This record follows a search for the biaxial strain in the (0001) plane that brings the in-plane stress of La2O3 (P-3m1) to 3.136 GPa, within 0.700 GPa. All runs used PBEsol in VASP. Keep in mind that runs exist for -3, -1.5, +1.5 and +3 % only.

We start at +3 %, which gives 6.141 GPa. The value so far is too high. Since more stretching needs more tensile stress, the next run moves to −1.5 %, which gives −3.761 GPa. The last two runs, joined by a straight line, point to about +1.6 %. The nearest available setting is +1.5 %. It gives 3.302 GPa. This meets the target within the tolerance. In total the search took three runs.

All runs mentioned above appear in the table below, listed in the order in which they were made.

\begin{tabular}{lr}
\hline
strain (\%) & in-plane stress (GPa) \\
\hline
3 & 6.141 \\
-1.5 & -3.761 \\
1.5 & 3.302 \\
\hline
\end{tabular}